The task is to find, among 10 films with (100) faces, a crystal with an ionisation energy of 6.879 eV, to within 0.100 eV, calculating one candidate at a time with HSE06@PBE in GPAW 26.7.0. The geometries used here come from an earlier relaxation with PBE. Each candidate's band gap is already known from earlier calculations, and the table below lists them:

```
candidate	crystal structure	film	band gap (eV)
Zn2CdS3(100)	I-4m2	5.9 Å	2.989
MgZnF4(100)	P-42_1m	4.7 Å	7.090
CaH2(100)	Pnma	8.9 Å	4.348
Ga2InAsP2(100)	Imm2	4.0 Å	2.474
In2Se3(100)	Imm2	4.2 Å	2.647
KNaSe(100)	Pnma	8.1 Å	2.473
KMgAs(100)	P4/nmm	6.9 Å	1.120
Ge4Se5S3(100)	C2	5.1 Å	1.444
SiGe2(100)	C2/m	18.0 Å, H-capped	1.294
Al2GaAs3(100)	Imm2	6.1 Å	0.960
```

For films with (100) faces, earlier results show that the band gap and the ionisation energy mostly rise together, with a larger band gap going along with a higher ionisation energy, and that guides the search.

Beginning with SiGe2(100), we get an ionisation energy of 4.678 eV. The value is too low. The next choice is therefore CaH2(100), which has a larger band gap of 4.348 eV, and its result is 6.036 eV. We're below the target, so we pick MgZnF4(100), whose band gap of 7.090 eV is larger. That gives 10.858 eV. We were aiming for 6.879 eV, and combining everything computed so far with the rule we searched by, the wanted crystal should have a band gap between 4.348 eV and 7.090 eV. The trouble is that no untried candidate lies in that range. Across three runs, the closest value was 6.036 eV, for CaH2(100).